The task is to find the strain along [001] under uniaxial stress at which the volume per atom of Pb4Se3S (I4/mmm) reaches 28.13 Å³, within 0.03 Å³. PET-OMAD-S calculations in UPET 0.3.1 provide the answer. The available runs cover 0, +0.75, +1.5 and +2.25 % and no settings in between.

The search begins at 0 %, which gives 27.78 Å³. The current result is too low, and stretching a crystal usually gives it more volume. The search therefore tries +0.75 % next and obtains 27.95 Å³. From the last two runs, a linear estimate gives about +1.54 %. The closest setting is +1.5 %, and it gives 28.12 Å³. The result lies within the tolerance, which ends the search after three runs.